How the share of P replaced by N sets the lattice parameter a of Al3Ga2InP6 (Cm)

Using UPET 0.3.1 with PET-MAD-S 1.6, we search for the share of P replaced by N at which the lattice parameter a of Al3Ga2InP6 (Cm) equals 18.074 Å to within 0.200 Å. The settings open to us are limited to 0, 16.7, 66.7, 83.3 and 100 %, so only these can be considered.

A first run at 0 % gives a value of 20.363 Å.

Too high at the first, end-of-range setting. That leaves settings on one side only. The next, 66.7 %, gives 18.125 Å. This value is close enough to the target, so the search is finished.